Here we want to know what share of Ga replaced by Al brings the lattice parameter a of Ga3InO6 (R3) to 5.188 Å, within a tolerance of 0.009 Å. Each step is a calculation with PBE using Quantum ESPRESSO. For this question, the allowed settings are 0, 33.3, 66.7 and 100 %. A run at any other setting is not possible.

Our first try is at 100 %, and it gives 5.006 Å. Because we started at an extreme setting and the result was too low, there is only one direction left to go. Next comes 33.3 %, which gives 5.118 Å. Since the last step helped but did not go far enough, we continue to 0 %, which yields 5.189 Å. That is within the tolerance of the target, so the search is finished. To hit 5.188 Å exactly, interpolation between the runs points to a setting of about 0.5 %.